For LiGaO2 (P4/mmm), I look for the strain along [001] under uniaxial stress that brings the band gap to 0.936 eV, with a tolerance of 0.020 eV. Each run is a revPBE calculation in PySCF 2.15.1. The geometries were fixed in advance by a relaxation with PBE, and these calculations used them as they were. I can only run the calculation at the following settings: -3, -2, -1 and 0 %.

The first run, at −3 %, gives 1.244 eV. My first run used a setting at the end of the range, and its value came out too high. Only settings on one side remain, so I try −2 % next, which gives 1.112 eV. From the last two runs, a straight line suggests about −0.7 %. I take −1 %, the nearest available setting, which gives 0.948 eV. This is within the tolerance, so the search ends here.